**Finding the pressure at which NaBiS2 (R-3m) reaches a target minimum direct gap**

Using PBEsol in the unnamed plane-wave code, we search for the pressure at which the minimum direct gap of NaBiS2 (R-3m) equals 1.44 eV to within 0.01 eV. Here the choice is limited: a run can be performed at 0, 1.5, 3 and 4.5 GPa, and at no other setting.

The search opens with a run at 0 GPa, which gives 1.54 eV. A value that is too high at an end of the range tells us which way to go, since settings exist on one side only. The next step is 1.5 GPa, and this run gives 1.51 eV. Fitting a straight line to the last two points, we expect the target at about 5.0 GPa, so the next run is at 4.5 GPa, the nearest available setting. It yields 1.44 eV. The result therefore lies close enough to the target of 1.44 eV, and we stop after three runs.

All of the runs described above appear in the table below, which keeps them in the order in which they were made.

| pressure (GPa) | minimum direct gap (eV) |
|---|---|
| 0 | 1.54 |
| 1.5 | 1.51 |
| 4.5 | 1.44 |